**Screening crystals that contain beryllium for a specified effective electron mass**

Which of 13 crystals that contain beryllium has an effective electron mass of 0.27 mₑ, within 0.01 mₑ? The effective electron mass is calculated with GLLB-SC in GPAW, one candidate at a time. The structures used here were relaxed with PBEsol in advance.

The table gives the minimum direct gap of every candidate from earlier calculations.

```
candidate           minimum direct gap (eV)
BeHgS2 (R3m)                            1.9
BeTe (zinc blende)                      4.9
BeCd2PbSe4 (Pmm2)                       2.0
Be3CdSeS3 (P3m1)                        3.6
BeS (wurtzite)                          7.0
ZnBeTe2 (P3m1)                          2.9
CsBe2BO3F2 (R32)                       10.9
Zn2BeHgTe4 (C2)                         1.7
BeSO4 (I-4)                            11.5
BeCdNCl (P3m1)                          1.6
Zn3BeS4 (P3m1)                          4.3
BeTe (wurtzite)                         4.0
Zn2BeSeS2 (Imm2)                        4.3
```

The choice is guided by earlier results for crystals that contain beryllium: a larger minimum direct gap usually comes with a larger effective electron mass.

First candidate: ZnBeTe2. Its effective electron mass comes out as 0.35 mₑ. Too high. Next is a crystal with a smaller minimum direct gap: BeCdNCl, at 1.6 eV. It gives 0.27 mₑ. This meets the target within the tolerance, so the search ends here with this crystal.